### Selecting among crystals of space group C2/m by band gap

Calculations with r2SCAN in the unnamed code are used to search 10 crystals of space group C2/m for one with a band gap of 4.45 eV, within 0.20 eV. Only one candidate is calculated at a time.

The volume per atom of each candidate is known from earlier calculations and is listed in the table below.

```
candidate  volume per atom (Å³)
Mg2C3                     10.84
Cd2Ge3                    20.86
Zn2Ge3                    17.60
La2ScAlO6                 12.06
Y2ScAlO6                  11.28
La2ScInO6                 13.71
ScAlIn2O6                 11.03
Mg2Ge3                    19.18
La2ScGaO6                 12.52
Ta6Nb                     18.04
```

Earlier results for crystals of space group C2/m show a tendency for a larger volume per atom to go with a smaller band gap, and this tendency guides the search.

1. The first candidate is Mg2Ge3, and its band gap is found to be 0.00 eV.
2. A value below the target calls for a crystal with a smaller volume per atom. The choice falls on Y2ScAlO6 (11.28 Å³), which yields 4.84 eV.
3. A straight line through the last two results puts the target at a volume per atom of about 11.92 Å³. Of the remaining candidates, La2ScAlO6 comes nearest (12.06 Å³), and it gives 4.48 eV.

Since the target of 4.45 eV is met within the tolerance, this crystal is taken as the answer.